The question was at which strain along [001] under uniaxial stress the minimum optical phonon frequency of ScPt3 (Cu3Au type) would reach 109 cm⁻¹, within 1 cm⁻¹. Calculations with PBEsol in VASP 6.6.1 were used to answer it. No settings other than 0, +1.5, +3 and +4.5 % could be used for the runs.

The first run, at 0 %, gave 126 cm⁻¹.

The first run used the extreme setting at one end of the available range, and its value was already too high. Only settings on one side of it could therefore bring the value down, and the next run used +1.5 %, which gave 121 cm⁻¹.

A linear estimate from the last two runs placed the target near +5.1 %. The run was made at the nearest available setting, +4.5 %, and gave 109 cm⁻¹.

It fell within the tolerance, so the search stopped at this point.

The complete record of runs, in the order in which they were made, is given in the following table.

```json
[
  {"strain (%)": 0, "min. optical phonon at Γ (cm⁻¹)": 126},
  {"strain (%)": 1.5, "min. optical phonon at Γ (cm⁻¹)": 121},
  {"strain (%)": 4.5, "min. optical phonon at Γ (cm⁻¹)": 109}
]
```